**Screening crystals of space group R32 by their density**

The task is to pick, from 10 crystals of space group R32, one with a density of 4.43 g/cm³, allowing 0.30 g/cm³ either way. The density of each candidate is calculated with PBEsol in the unnamed plane-wave code, one at a time. We do not need to calculate the mean atomic mass, because it is already known for all candidates, and the table lists it.

| candidate | mean atomic mass (u) |
|---|---|
| Al2W3Mo3 | 112 |
| Mg3S2 | 27 |
| Ni5Sn | 69 |
| CaSc2NbO6 | 32 |
| GaInSe3 | 84 |
| KLiTa2O6 | 50 |
| SrHfTi2O6 | 46 |
| KBe2BO3F2 | 17 |
| MgSc2NbO6 | 30 |
| Ba2SrPt3Sb3 | 146 |

To choose among the candidates, we relied on a trend seen in earlier results for crystals of space group R32: a higher mean atomic mass mostly goes with a higher density.

1. Our first choice is Ba2SrPt3Sb3, with a calculated density of 8.64 g/cm³.
2. The result is above the target. Following the rule of thumb, we turn to a lower mean atomic mass and try GaInSe3 (84 u), which gives 6.00 g/cm³.
3. From a linear estimate based on the last two results, a mean atomic mass of about 47 u should reach the target. The best match left is SrHfTi2O6, at 46 u, which gives 6.66 g/cm³.
4. The result for SrHfTi2O6 does not fit the rule of thumb, since it lies further from the target than before. More than the mean atomic mass must play a part, so we keep searching. We need to bring the value down, so the next crystal should have a lower mean atomic mass. We pick KBe2BO3F2 (17 u) and get 2.39 g/cm³.
5. That lies below the target, so we move to CaSc2NbO6, which has a higher mean atomic mass of 32 u. The calculation gives 4.37 g/cm³.

That matches the target of 4.43 g/cm³, and so this crystal is the one sought. The search took five runs in total.